### Searching crystals of space group P3m1 that contain sulfur for a target lattice parameter a

Among 13 crystals of space group P3m1 that contain sulfur, one with a lattice parameter a of 3.93 Å (tolerance 0.01 Å) is sought. Each candidate is calculated in turn with HSE06 in VASP.

Each candidate's mean atomic mass is known beforehand and given below.

| candidate | mean atomic mass (u) |
|---|---|
| Cd3Se2S | 87.87 |
| ZnHgSeS | 94.25 |
| Zn3Se2S | 64.36 |
| HgPbSeS | 129.71 |
| Mn5HgSe2S4 | 63.46 |
| MgHgS2 | 72.25 |
| MgZnS2 | 38.45 |
| Mg5HgSe2S4 | 50.69 |
| Hg3Se2S | 131.96 |
| Zn5HgSe2S4 | 67.81 |
| MgS | 28.18 |
| AlAgS2 | 49.74 |
| Cd5HgSe2S4 | 87.40 |

The choice is guided by earlier results for crystals of space group P3m1 that contain sulfur: a higher mean atomic mass mostly means a larger lattice parameter a.

The first run, for HgPbSeS, gives 4.23 Å. Too high. Next is Cd5HgSe2S4, whose mean atomic mass is lower (87.40 u). Result: 4.24 Å. The result for Cd5HgSe2S4 moved away from the target, against the rule of thumb, so mean atomic mass is not all that counts. The search continues. To come down, the search turns to a lower mean atomic mass: MgZnS2 (mean atomic mass 38.45 u) yields 3.92 Å. This matches 3.93 Å within the tolerance, so this crystal is the one looked for.